Using VASP at the PBEsol level, we searched for the pressure giving Li2MoGeO6 (R-3) a lattice parameter c of 12.9179 Å, within 0.0080 Å. The settings open to us are limited to 0, 2, 4, 6 and 8 GPa.

The run at 0 GPa comes out at 13.0908 Å.

So far the result is too high, and pressure usually shortens the lattice parameters. That points to 2 GPa, which gives 13.0455 Å.

From the last two runs, a linear estimate gives roughly 7.6 GPa. The run at 8 GPa, the closest available, yields 12.9223 Å.

Close enough to 12.9179 Å, so the search is complete.